The question was at which biaxial strain in the (0001) plane the density of MgHgS2 (R3m) comes to 5.16 g/cm³, within 0.01 g/cm³. I answered it by calculations with LDA in CP2K. Runs are possible only at the following settings: -3.6, -2.4, -1.2 and 0 %.

The calculation at -3.6 %, the first of the series, gave 5.29 g/cm³. With the result too high, I relied on the fact that stretching a crystal usually lowers its density. That points towards -2.4 %, which gave 5.22 g/cm³.

On a straight line through the two latest runs, the target falls at about -1.4 %. The run at -1.2 %, the closest available, gave 5.16 g/cm³. At -1.2 % the value of 5.16 g/cm³ meets the target of 5.16 g/cm³, and the search was complete after three runs.

All runs referred to so far appear in the table below, in the sequence in which they were performed.

```
strain (%),density (g/cm³)
-3.6,5.29
-2.4,5.22
-1.2,5.16
```